We sought, among 12 crystals that contain fluorine, a crystal with a heat capacity at 300 K of 24.7 J/(K·mol of atoms), within 0.2 J/(K·mol of atoms). The heat capacity at 300 K was calculated for one candidate at a time with PBEsol in Quantum ESPRESSO. Earlier calculations provide the volume per atom for every candidate. These values are collected in the following table.

| candidate | volume per atom (Å³) |
|---|---|
| Mg4H5F3 (Imm2) | 10.491 |
| CsF (rock salt) | 26.254 |
| HgPb3F8 (Pm-3m) | 16.237 |
| HgF2 (fluorite) | 14.214 |
| K4HF3 (Pm-3m) | 18.985 |
| SrCaF4 (P4/mmm) | 14.572 |
| SrF2 (fluorite) | 15.903 |
| BaZnAsF (P4/nmm) | 20.812 |
| BaF2 (fluorite) | 19.411 |
| BaBrF (P4/nmm) | 24.613 |
| AlGaF6 (R-3) | 11.457 |
| CaF2 (fluorite) | 13.256 |

The choice of the next candidate draws on earlier results for crystals that contain fluorine, in which a larger volume per atom was mostly accompanied by a higher heat capacity at 300 K. The calculation for CsF, the first candidate, gives 25.8 J/(K·mol of atoms). The value lies above the target. The next candidate, BaBrF, has a smaller volume per atom of 24.613 Å³ and yields 24.8 J/(K·mol of atoms). The search thus ends with this crystal, whose value agrees with the target of 24.7 J/(K·mol of atoms) within the tolerance.